To determine the share of Cl replaced by Br at which NaCl (rock salt) attains a band gap of 4.086 eV, within 0.050 eV, a series of rev-vdW-DF2 calculations was carried out in VASP 6.6.1. Only the settings 0, 25, 50, 75 and 100 % can be examined, as the runs are restricted to these values.

At 50 %, the initial run yields 4.514 eV.

Since the value exceeds the target and one run gives no indication of direction, the next calculation is placed at 100 %, yielding 4.116 eV. That result falls within the tolerance, which brought the search to an end.